# Setting the biaxial strain in the (001) plane to obtain a target density for CuO (P4_2/mmc)

The task is to find the biaxial strain in the (001) plane at which CuO (P4_2/mmc) has a density of 5.883 g/cm³, to within 0.009 g/cm³, using calculations with PBE in GPAW. Only -0.8, 0, +0.8 and +1.6 % are available as settings for the runs, and any answer must be chosen from among them.

As a starting point we take 0 %, and the result is 5.830 g/cm³. Our current result is too low, and we know that stretching a crystal usually lowers its density. This tells us which side of the range to search, and the next run, with -0.8 %, gives 5.888 g/cm³. The result is within the accepted tolerance, so we can stop.